Among 14 crystals of space group P-6m2, a crystal is sought whose volume per atom lies within 0.500 Å³ of 11.242 Å³. The volume per atom is obtained candidate by candidate from vdW-DF-cx calculations in SIESTA.

Each candidate's mean atomic mass, known beforehand, is given in the following table.

| candidate | mean atomic mass (u) |
|---|---|
| WMoP2Br2 | 84 |
| ZrMoSe4 | 84 |
| ReMoTe4 | 132 |
| InBSbN | 65 |
| WMoI2N2 | 94 |
| HfMoTe2S2 | 99 |
| Sc2AlAs3 | 57 |
| InCu2Sb | 91 |
| NbPI | 84 |
| NbPBr | 68 |
| ZnPbS2 | 84 |
| CdAgHCO3 | 40 |
| ZnSnN2 | 53 |
| ZnFeO2 | 38 |

For crystals of space group P-6m2, a higher mean atomic mass has mostly been accompanied by a larger volume per atom in earlier results. This relation is used to direct the search.

The search started from CdAgHCO3, for which the calculated volume per atom is 11.998 Å³.

The last result is too high, so a crystal with a lower mean atomic mass was taken next: ZnFeO2, with a mean atomic mass of 38 u. It gave 11.405 Å³.

This crystal meets the requirement, and the search is accordingly closed.